**Finding a crystal with a given band gap among crystals that contain zinc**

This search asks which of 11 crystals that contain zinc reaches a band gap of 7.0 eV, within 0.2 eV. We use G0W0@PBEsol in VASP and calculate one candidate at a time. Before these calculations, the structures had been relaxed with another method, r2SCAN. For each candidate we already know the mean atomic mass, as the following table shows.

```
candidate           structure  mean atomic mass (u)
Zn5CdO6                   R32                 44.61
RbZnF3       cubic perovskite                 41.57
MgZnF4                 I4_1md                 27.61
ZnPt3O6                  Cmmm                 74.66
ZnO                  P6_3/mmc                 40.69
MgZn2CdO4                  Pm                 41.43
HfZnO3                    R3c                 58.37
YZn2InSi2N6                P1                 39.56
MgHf2ZnO6                  R3                 54.27
Zn4Se3S                  P3m1                 66.31
ZnF2                 P4_2/mnm                 34.46
```

To choose among the candidates, we relied on a trend seen in earlier results for crystals that contain zinc: a higher mean atomic mass mostly goes with a smaller band gap. First we calculate YZn2InSi2N6, which gives 3.0 eV. That is too low. The next candidate should have a lower mean atomic mass, so we choose MgZnF4, with 27.61 u, and obtain 8.7 eV. A linear estimate from the last two results points to a mean atomic mass of roughly 31.17 u. Among the crystals not yet calculated, ZnF2 is nearest at 34.46 u, and we obtain 7.1 eV. With this result the crystal meets the requirement, and the search stops.